Calculations with r2SCAN in the unnamed code search 13 crystals that contain titanium for a formation energy of -0.9106 eV/atom, within 0.1000 eV/atom. One candidate is calculated at a time. Earlier calculations give the volume per atom of each candidate. The table below lists them.

| candidate | volume per atom (Å³) |
|---|---|
| TiW2 (I4/mmm) | 15.924 |
| TiMnF6 (R-3) | 13.796 |
| HfTi3O8 (P-42m) | 10.108 |
| Ti2HgN2 (P4mm) | 16.505 |
| HfTi2RuO8 (Pm) | 11.025 |
| TiCo6Ge6 (P6/mmm) | 12.602 |
| TiZnPt2 (Heusler) | 14.955 |
| TiAu4 (I4/m) | 16.951 |
| KLaTi2O6 (Pmm2) | 11.947 |
| Ti3SiN2 (Amm2) | 13.640 |
| Ti3Al2W3 (R32) | 15.757 |
| HfTi3N4 (Pmmm) | 10.104 |
| Ti3AlN4 (R-3m) | 9.216 |

Earlier results for crystals that contain titanium suggest a rule. A larger volume per atom mostly comes with a higher formation energy. Candidates were chosen with this in mind.

1. The first candidate is TiMnF6. Its formation energy is -3.4237 eV/atom.
2. This is too low. A crystal with a larger volume per atom is next. This is TiAu4, with a volume per atom of 16.951 Å³. It gives -0.3085 eV/atom.
3. From the last two results, a linear estimate gives a volume per atom of about 16.341 Å³. The next candidate is Ti2HgN2, with 16.505 Å³. It gives -0.9587 eV/atom.

The crystal meets the condition. The search took three runs.